The aim here is to identify, among 15 crystals of three elements, a crystal whose band gap equals 0.82 eV within 0.10 eV. Candidates are calculated one after another with r2SCAN in VASP 6.6.1. The crystal structures had been relaxed beforehand with PBEsol. For each candidate, the mean atomic mass is already available and is listed below.

| candidate | structure | mean atomic mass (u) |
|---|---|---|
| Pt2Te3Se | Pm | 141.99 |
| InCuF4 | C2/m | 42.39 |
| Fe2CoPt | Pmm2 | 91.43 |
| RhAgO2 | R-3m | 60.69 |
| ZrNi4Pd | F-43m | 72.07 |
| MgCdO2 | P4/mmm | 42.18 |
| ZrTiS4 | I-4m2 | 44.56 |
| MgZn6O7 | C2/m | 37.76 |
| V2Te2O9 | Fdd2 | 38.54 |
| ZrHf2C3 | P2/m | 80.71 |
| BaZrO3 | cubic perovskite | 55.31 |
| ZrNi4As2 | P4_2/mnm | 67.98 |
| KSnAs | P6_3mc | 77.58 |
| Mg3Al2O6 | R3m | 20.26 |
| CoNi6Pt | P4/mmm | 75.77 |

Earlier results for crystals of three elements show that those with a higher mean atomic mass mostly have a smaller band gap, and this guides the choice of candidates.

1. ZrNi4As2 is calculated first and gives 0.00 eV.
2. This result is too low, so a crystal with a lower mean atomic mass is taken next: BaZrO3, with a mean atomic mass of 55.31 u. It gives 3.72 eV.
3. The last two results, joined by a straight line, point to a mean atomic mass of about 65.19 u. This is best matched among the remaining candidates by RhAgO2 (60.69 u), for which the value is 0.85 eV.

Accordingly, this is the crystal that was looked for, and no further candidates need be examined.